Among 14 point defects in crystals that contain yttrium, one with a maximum gap near the Fermi level of 3.38 eV, within 0.20 eV, is wanted. The calculations are done with HSE06 in the unnamed plane-wave code, candidate by candidate.

From earlier calculations, the candidates have the following values of distance to the site's neighbours.

```
candidate  crystal structure                      defect  mean distance to neighbours (Å)
Y3TaO7                  Cmcm  Hf-doped, cell of 44 atoms                           2.3064
Y2Si2O7                 C2/m   B-doped, cell of 33 atoms                           1.4890
Y2O3                    Ia-3  Pb-doped, cell of 40 atoms                           2.3590
BaY2O4                spinel  Ca-doped, cell of 56 atoms                           2.3202
YP5                   P2_1/m  Sr-doped, cell of 36 atoms                           3.1187
BaYCuS3                 Cmcm  Zn-doped, cell of 36 atoms                           2.3445
YGaO3                   Pnma  Al-doped, cell of 40 atoms                           1.9296
Y2C3N6                  C2/m                    8.33% As                           1.8000
YAlO3                   Pnma                     4.17% P                           2.2153
Y2ZnNiO6                 R-3  Cd-doped, cell of 40 atoms                           2.2215
BaYAgTe3                Cmcm  Sb-doped, cell of 36 atoms                           2.9849
YAl3B4O12                R32  Ga-doped, cell of 40 atoms                           1.7600
YN                 rock salt  Sr-doped, cell of 54 atoms                           2.5684
YCuO2                   R-3m   S-doped, cell of 52 atoms                           2.0189
```

Among point defects in crystals that contain yttrium, earlier results suggest that the maximum gap near the Fermi level is mostly smaller when the distance to the site's neighbours is larger. The search makes use of this trend. First, we calculate Cd-doped Y2ZnNiO6. The result is 2.43 eV. That is too low. Moving to a smaller distance to the site's neighbours, we take S-doped YCuO2, whose distance to the site's neighbours is 2.0189 Å. Its result is 3.94 eV. Drawing a straight line through the previous two points, the target should be near a distance to the site's neighbours of 2.0940 Å. The nearest remaining candidate is YAlO3 with 4.17% P, at 2.2153 Å, which gives 3.40 eV. This crystal is the one we were looking for, so the search ends after three runs.